An ionisation energy of 5.552 eV, within 0.060 eV, is the target for a search among 12 films that contain phosphorus. Each candidate is calculated in turn with HSE06@PBE in GPAW. The crystal structures had been relaxed beforehand with PBE. The band gap of each candidate is known from earlier calculations and is listed below.

| candidate | crystal structure | film | band gap (eV) |
|---|---|---|---|
| In6BiSb2AsP2(100) | – | 9 Å, Bi at the surface | 0.71 |
| BaZnPF(100) | P4/nmm | 6.3 Å | 1.53 |
| AlGa2P2N(010) | – | 7 Å, P at the surface | 2.55 |
| SrCd2P2(0001) | P-3m1 | 14.6 Å | 1.38 |
| AlInAsP(11-20) | R3m | 6.2 Å | 1.12 |
| AlGaInP3(11-20) | P3m1 | 8.0 Å | 2.09 |
| GaIn2AsP2(100) | Imm2 | 4.2 Å | 2.45 |
| Al2InAs2P(100) | Imm2 | 4.1 Å | 2.58 |
| AlGa4P5(010) | Imm2 | 9.7 Å | 1.66 |
| Li3P(11-20) | P6_3/mmc | 10.6 Å | 1.62 |
| Al2GaAsP2(010) | Imm2 | 5.9 Å | 0.96 |
| AlIn2AsP2(100) | Imm2 | 6.2 Å | 1.33 |

Among films that contain phosphorus, a larger band gap has mostly gone with a higher ionisation energy in earlier results. The choice of candidate is guided by this.

1. A value of 5.910 eV is calculated for the first candidate, AlGaInP3(11-20).
2. As the last value lies above the target, AlGa4P5(010), with a smaller band gap of 1.66 eV, follows. It yields 5.901 eV.
3. With the result too high, AlIn2AsP2(100) is calculated next, as its band gap of 1.33 eV is smaller. The value obtained is 5.756 eV.
4. A linear estimate from the last two results places the target at a band gap near 0.87 eV. The closest remaining candidate is Al2GaAsP2(010), at 0.96 eV, which yields 5.685 eV.
5. A smaller band gap is sought because the last value is too high. The candidate In6BiSb2AsP2(100) (0.71 eV) is taken and gives 4.521 eV.

For the target of 5.552 eV, the band gap of the wanted crystal is placed between 0.71 eV and 0.96 eV by the results so far and the search rule. No remaining candidate was found in this range. Of the five runs made, the closest result was given by Al2GaAsP2(010), at 5.685 eV.